### Search for a given Fermi velocity among crystals that contain antimony

This entry seeks, among 8 crystals that contain antimony, one with a Fermi velocity of 7.7 ×10⁵ m/s, within 0.1 ×10⁵ m/s. The Fermi velocity is calculated for one candidate at a time with PW91 in SIESTA 5.4.2. Each candidate's mean nearest-neighbour distance, taken from earlier calculations, is shown in the following table.

| candidate | structure | mean nearest-neighbour distance (Å) |
|---|---|---|
| B2SbN | P-4m2 | 1.8876 |
| TiNiSb | half-Heusler | 2.5830 |
| CuPd2Sb | P-6m2 | 2.6699 |
| B2SbN | R3m | 1.8031 |
| LiPd2Sb | Heusler | 2.7757 |
| ZnNiSb | half-Heusler | 2.5861 |
| InBSb2 | R3m | 2.4714 |
| MnNiSb | half-Heusler | 2.5680 |

Among crystals that contain antimony, a larger mean nearest-neighbour distance has mostly gone with a higher Fermi velocity in earlier results, and the search uses this to choose. A first calculation, for B2SbN (P-4m2), yields 6.7 ×10⁵ m/s. With the result too low, InBSb2 is chosen for its larger mean nearest-neighbour distance of 2.4714 Å. It returns 4.2 ×10⁵ m/s. The result for InBSb2 moved away from the target, against the rule of thumb, so the mean nearest-neighbour distance is not all that counts. Since the result falls short of the target, LiPd2Sb follows, its mean nearest-neighbour distance being larger at 2.7757 Å. The result is 7.7 ×10⁵ m/s. The search ends here, since this crystal meets the target of 7.7 ×10⁵ m/s.